Which biaxial strain in the (001) plane gives AlCu2BS4 (I-4) a minimum direct gap of 1.88 eV, to within 0.01 eV? We find out by calculating with PBEsol in the unnamed plane-wave code. The runs are limited to -0.8, 0, +0.8 and +1.6 %, and nothing in between.

We begin with 0 %, which gives 1.80 eV.

We're below the target, but with a single run we can't tell which direction helps. So we run at +1.6 % and get 1.68 eV.

We take a linear estimate through the last two runs: about −1.07 %. The nearest available setting, −0.8 %, gives 1.87 eV.

That falls inside the tolerance around the target, and we are done after three runs.